## Finding the crystal among crystals of space group P6_3/mmc with the wanted minimum direct gap

The aim here is to find, among 11 crystals of space group P6_3/mmc, one with a minimum direct gap of 2.23 eV to within 0.20 eV. Each candidate gets its own G0W0@PBE calculation in VASP, one after the other. The crystal structures were relaxed beforehand with rev-vdW-DF2.

Below is the mean atomic mass for every candidate, known before the search starts.

| candidate | mean atomic mass (u) |
|---|---|
| WTe2 | 146.35 |
| WSe2 | 113.93 |
| C | 12.01 |
| AlN | 20.49 |
| BN | 12.41 |
| MoS2 | 53.36 |
| ZnO | 40.69 |
| GaS | 50.89 |
| CrSe2 | 69.98 |
| WO2 | 71.95 |
| GaN | 41.87 |

Previous calculations on crystals of space group P6_3/mmc show a pattern: where the mean atomic mass is higher, the minimum direct gap is mostly smaller. This steers our choice.

1. First up is CrSe2, with a minimum direct gap of 0.99 eV.
2. The result is below the target, so the next pick has a lower mean atomic mass. That is GaN, with 41.87 u, and it gives 2.82 eV.
3. A linear estimate from the last two results points to a mean atomic mass near 50.93 u. The nearest remaining candidate is GaS (50.89 u), which gives 2.67 eV.
4. That is too high, so we moved to a crystal with a higher mean atomic mass: MoS2, at 53.36 u. It gives 2.20 eV.

That matches the target of 2.23 eV, so this crystal is our answer and the search is done.